The question for MoSe2 (single layer) is which share of Se replaced by S puts its lattice parameter a at 3.27 Å, allowing 0.01 Å either way. We find out with PBE calculations in GPAW. Only the settings 0, 33.3, 66.7, 83.3 and 100 % were available for the calculations.

The search begins at 66.7 %, with a result of 3.22 Å. This is too low, but a single point does not show the direction, so we make a second run at 33.3 %. The result is 3.27 Å. Since the result now agrees with the target within the tolerance, no further runs are needed.